## Screening of films that contain gallium for band gap

Among 10 films that contain gallium, a crystal is sought whose band gap equals 3.927 eV, within 0.070 eV. Each candidate is calculated in turn with PBEsol in VASP. For each candidate, the mean nearest-neighbour distance is known from earlier calculations and is given here.

| candidate | crystal structure | film | mean nearest-neighbour distance (Å) |
|---|---|---|---|
| GaSbP6(11-20) | R3m | 14.5 Å | 2.2978 |
| AlGa3InP5(11-20) | R3m | 3.9 Å | 2.3086 |
| ScNbGa2Sb2(010) | Amm2 | 3.9 Å | 2.7221 |
| TiGaSb(100) | Fdd2 | 5.3 Å | 2.5967 |
| GaAgO2(11-20) | P3m1 | 4.7 Å | 1.9167 |
| InGaZnO4(11-20) | R3m | 8.3 Å | 1.9460 |
| Ga4InAs2P3(010) | Cm | 5.9 Å | 2.3836 |
| GaFe3(110) | Fm-3m | 8.0 Å | 2.4152 |
| Al3GaO6(0001) | – | 9 Å, Ga at the surface | 1.8201 |
| Sc5Al3Ga2N10(11-20) | – | 8 Å, Ga at the surface | 2.0461 |

Earlier results for films that contain gallium show that those with a larger mean nearest-neighbour distance mostly have a smaller band gap, and this guides the choice.

Calculation begins with GaSbP6(11-20), which gives 0.000 eV. Because the last result is too low, Al3GaO6(0001) is chosen next for its smaller mean nearest-neighbour distance, 1.8201 Å. It yields 3.939 eV. The target is met by Al3GaO6(0001), which gives 3.939 eV. In total, two runs were needed.